We look for the strain along [001] under uniaxial stress that brings the minimum direct gap of BaSnO3 (cubic perovskite) to 0.70 eV, with a tolerance of 0.01 eV, using rev-vdW-DF2 calculations in CP2K 2026.2. Calculations are possible at -1, 0, +1 and +2 %, but not at any setting in between.

At +2 %, the first calculation gives 0.64 eV. At the extreme setting the value is too low. With no setting further out to try, the search has to continue on the opposite side, and +1 % is the next candidate. Its result is 0.70 eV. As this falls within the tolerance, we stop the search, having made two runs in total.